The aim of this part was to find the share of Ti replaced by Sn at which the maximum zone-centre vibration frequency of TiO2 (I4_1/amd) reached 768 cm⁻¹, within 4 cm⁻¹. To answer this, calculations were run with PBE0 in the unnamed plane-wave code. The only settings at which runs could be carried out were 0, 25, 50, 75 and 100 %.

At 75 %, the first calculation gave 805 cm⁻¹.

The value was above the target. Since one run could not show the direction, a second run was made at 100 %, which gave 770 cm⁻¹.

This result was close enough to the target of 768 cm⁻¹, and the search was stopped after two runs.